The aim was to find the strain along [001] under uniaxial stress for which GeB12C2 (Cm) has a mean nearest-neighbour distance of 1.665 Å, to a tolerance of 0.001 Å. Calculations were carried out with PBEsol in GPAW 26.7.0. Runs are available at -2.4, -1.2, 0, +1.2 and +2.4 % and at no other settings.

The first calculation, at -2.4 %, gave 1.645 Å.

The next setting, -1.2 %, was selected on physical grounds: the value so far was too low, and stretching a crystal usually moves its atoms apart. This run gave 1.650 Å.

From a linear estimate through the last two runs, the target should be reached at roughly +2.4 %. At +2.4 %, the closest accessible setting, the value was 1.665 Å.

With this value inside the tolerance, the search was concluded.

The table below lists all runs described above in the order in which they were carried out.

| strain (%) | mean nearest-neighbour distance (Å) |
|---|---|
| -2.4 | 1.645 |
| -1.2 | 1.650 |
| 2.4 | 1.665 |